**Which value of the shear strain between [100] and [001] brings SrCaTi2O6 (I-42m) to the wanted minimum direct gap**

I wanted to find the shear strain between [100] and [001] at which SrCaTi2O6 (I-42m) has a minimum direct gap of 4.156 eV (tolerance 0.004 eV), so I ran the unnamed code with B3LYP at several settings. Before these calculations I had relaxed the crystal structures with PBEsol. The settings available to me are 0, +1.5, +3 and +4.5 %, and nothing in between.

At 0 %, the first result was 4.055 eV. The value from my first run was too low, and that run had used the last setting available in that direction. That left one side only, so I tried +3 % and got 4.157 eV. This is close enough to 4.156 eV, and the search ended with that run.